# Screening crystals that contain nitrogen for a desired density

Among 12 crystals that contain nitrogen, a crystal is sought whose density is 2.957 g/cm³, within 0.300 g/cm³. Each candidate is calculated in turn with PBE, using the unnamed code.

For all candidates the mean atomic mass is known in advance, as listed here.

```
candidate        mean atomic mass (u)
ZnSnN2 (P6/mmm)                 53.03
AlN (Imm2)                      20.49
HfN (Cmmm)                      96.25
W2SnN3 (P6/mmm)                 88.07
La3N2 (I4/mmm)                  88.95
TiWN2 (P-6m2)                   64.93
V3AlN4 (P4/mmm)                 29.48
Ti3NO2 (P-62m)                  31.60
ScAlN2 (P3m1)                   24.99
ScPtC2N2 (R-3m)                 48.68
YNbN3 (P4/mbm)                  44.77
Rh3N2 (P-3m1)                   67.35
```

Earlier results for crystals that contain nitrogen show that those with a higher mean atomic mass mostly have a higher density. This guides the choice of candidates.

1. First, ZnSnN2 is calculated, giving 4.550 g/cm³.
2. Since the result is too high, YNbN3 is chosen next for its lower mean atomic mass of 44.77 u. The result is 5.937 g/cm³.
3. The result for YNbN3 moved away from the target, contrary to the rule of thumb. The mean atomic mass therefore does not decide the matter alone. The search continues. As the value is above the target, AlN is tried next, having a lower mean atomic mass (20.49 u). It yields 3.028 g/cm³.

This crystal fulfils the requirement. No further candidates are examined.